Among 10 silicon vacancies in crystals that contain carbon, we are looking for one with a defect formation energy of 1.34 eV, within 0.20 eV. We compute the defect formation energy for one crystal after another, using SevenNet-0 in SevenNet.

We start from what earlier calculations tell us about the maximum shift of a host atom of each candidate:

| candidate | crystal structure | defect | max. shift of a host atom (Å) |
|---|---|---|---|
| SiC | Imm2 | Si vacancy, −3% biaxial strain in the (110) plane, cell of 31 atoms | 0.12 |
| Si10SnC | Cm | Si vacancy (site 8 of 10), cell of 23 atoms | 0.67 |
| MoSiC2 | P6_3mc | Si vacancy, cell of 31 atoms | 0.35 |
| SiGePbC | R3m | Si vacancy, cell of 27 atoms | 2.36 |
| Si3SnC4 | P-43m | Si vacancy, cell of 31 atoms | 0.21 |
| NbWSi2C4 | P3m1 | Si vacancy (site 1 of 2), cell of 31 atoms | 0.18 |
| Si3GeSnC3 | P3m1 | Si vacancy (site 1 of 3), cell of 31 atoms | 0.52 |
| Si4GeSnC4 | I-4 | Si vacancy, cell of 39 atoms | 1.73 |
| WSiC2 | P6_3mc | Si vacancy, cell of 31 atoms | 0.41 |
| SiSnC2 | P3m1 | Si vacancy (site 1 of 3), cell of 35 atoms | 0.45 |

Among silicon vacancies in crystals that contain carbon, earlier results show that a larger maximum shift of a host atom mostly comes with a lower defect formation energy. This guides which candidate we try next.

The first candidate is the Si vacancy in SiSnC2, which gives 7.19 eV.

The result exceeds the target. The next choice, the Si vacancy in Si4GeSnC4, has a larger maximum shift of a host atom of 1.73 Å and gives 1.44 eV.

That matches the target of 1.34 eV, and we can stop after two runs.